A search among films that contain oxygen for a given ionisation energy

The question is which of 15 films that contain oxygen has an ionisation energy of 6.8 eV, within 0.1 eV. The ionisation energy is calculated with PBEsol in Quantum ESPRESSO 7.5, one candidate at a time.

The following table gives, for each candidate, the mean nearest-neighbour distance obtained in earlier calculations.

```json
[
  {"candidate": "SrCa3O4(010)", "crystal structure": "C2/m", "film": "6.9 Å", "mean nearest-neighbour distance (Å)": 2.2328},
  {"candidate": "BaWO4(001)", "crystal structure": "I4_1/a", "film": "6.3 Å", "mean nearest-neighbour distance (Å)": 1.9308},
  {"candidate": "RhAgO2(10-10)", "crystal structure": "P6_3/mmc", "film": "7.9 Å", "mean nearest-neighbour distance (Å)": 2.0231},
  {"candidate": "Cu2O(111)", "crystal structure": "Pn-3m", "film": "9.7 Å", "mean nearest-neighbour distance (Å)": 1.8286},
  {"candidate": "KSbO3(11-20)", "crystal structure": "R-3", "film": "8.1 Å", "mean nearest-neighbour distance (Å)": 2.0912},
  {"candidate": "Zn2CdO3(110)", "crystal structure": "I4/mmm", "film": "6.7 Å", "mean nearest-neighbour distance (Å)": 2.1122},
  {"candidate": "ZrTiPb2O6(010)", "crystal structure": "Amm2", "film": "12.0 Å", "mean nearest-neighbour distance (Å)": 2.0288},
  {"candidate": "MgSnO3(0001)", "crystal structure": "R-3", "film": "9.4 Å", "mean nearest-neighbour distance (Å)": 1.9941},
  {"candidate": "HfTiO4(100)", "crystal structure": "C2/m", "film": "15.2 Å", "mean nearest-neighbour distance (Å)": 1.9406},
  {"candidate": "La3YO6(11-20)", "crystal structure": "P3m1", "film": "5.8 Å", "mean nearest-neighbour distance (Å)": 2.2209},
  {"candidate": "NaBrO3(001)", "crystal structure": "P2_13", "film": "10.0 Å", "mean nearest-neighbour distance (Å)": 1.8201},
  {"candidate": "GaBiO3(11-20)", "crystal structure": "R3c", "film": "8.3 Å", "mean nearest-neighbour distance (Å)": 1.9329},
  {"candidate": "SiO2(110)", "crystal structure": "I-42d", "film": "8.8 Å", "mean nearest-neighbour distance (Å)": 1.5922},
  {"candidate": "LaOF(11-20)", "crystal structure": "R-3m", "film": "4.0 Å", "mean nearest-neighbour distance (Å)": 2.2784},
  {"candidate": "BaSrHf2O6(100)", "crystal structure": "I-42m", "film": "11.6 Å", "mean nearest-neighbour distance (Å)": 2.1313}
]
```

Earlier results for films that contain oxygen show that those with a larger mean nearest-neighbour distance mostly have a lower ionisation energy. The choice of candidate follows this rule. For KSbO3(11-20), the first candidate, the ionisation energy comes out as 6.4 eV. This result is too low, so a crystal with a smaller mean nearest-neighbour distance is taken next: ZrTiPb2O6(010), with a mean nearest-neighbour distance of 2.0288 Å. It gives 5.5 eV. The rule of thumb fails for ZrTiPb2O6(010), whose result moved away from the target, so more than the mean nearest-neighbour distance is at work. The search goes on. Since the result is too low, Cu2O(111) is taken next, with its smaller mean nearest-neighbour distance of 1.8286 Å. It gives 4.9 eV. For Cu2O(111), the result departs from the target despite the rule of thumb. The mean nearest-neighbour distance is evidently not the only factor, and the search proceeds. Since the result is too low, SiO2(110) is taken next, with its smaller mean nearest-neighbour distance of 1.5922 Å. It gives 8.2 eV. Too high. Moving to a larger mean nearest-neighbour distance, the next candidate is NaBrO3(001) (1.8201 Å), which gives 6.8 eV. This crystal matches the target, and the search ends here.